One candidate at a time, r2SCAN calculations in VASP 6.6.1 are used to find which of 13 crystals that contain silicon reaches a minimum direct gap of 6.203 eV, to within 0.200 eV. Geometries: relaxed earlier with PBE.

Candidates and their mean atomic masses, known in advance:

| candidate | mean atomic mass (u) |
|---|---|
| LuInSi2O7 (C2) | 41.6 |
| Cu4SiCO6 (C2) | 32.5 |
| SiGe2Sn3C6 (Cm) | 50.1 |
| SiGe7 (Amm2) | 67.1 |
| Hf3SiGe2O12 (P2) | 50.0 |
| CrSi2 (P6_222) | 36.1 |
| SiGeO4 (P2_12_12) | 27.5 |
| Zn2SiO4 (I4/mmm) | 31.8 |
| SnSiO4 (Cc) | 35.1 |
| Sr6SiGeO2 (Pmma) | 65.8 |
| SiCO4 (P-6m2) | 17.3 |
| Al2SiO5 (P-1) | 20.3 |
| SnSiO4 (F-43m) | 35.1 |

For crystals that contain silicon, a higher mean atomic mass has mostly been found together with a smaller minimum direct gap in earlier results. The next candidate was selected on this basis.

The search begins with Cu4SiCO6, which gives 1.708 eV.

The value falls short of the target. A lower mean atomic mass is chosen, that of SiCO4 (17.3 u), giving 6.151 eV.

This result meets the target of 6.203 eV, so the crystal sought has been found, after two runs.